# Finding the pressure that gives TaSiC2 (P6_3mc) the wanted volume per atom

Here the target is a volume per atom of 12.4 Å³ for TaSiC2 (P6_3mc), within 0.1 Å³, and the quantity we vary is the pressure. Calculations are done with PBE in the unnamed plane-wave code. Keep in mind that calculations are available only at 0, 3, 6, 9 and 12 GPa, so the answer has to be one of these settings.

A first run at 12 GPa gives 11.8 Å³.

So far the result is too low. Recall that pressure lowers the volume per atom. Following that, we try 9 GPa next and obtain 11.9 Å³.

We moved in the right direction but fell short, so the next run is at 3 GPa, further on. It gives 12.2 Å³.

The linear estimate through the last two runs is about -1.0 GPa. At 0 GPa, the nearest setting available, the result is 12.4 Å³.

The target is met within the tolerance, and the search is complete.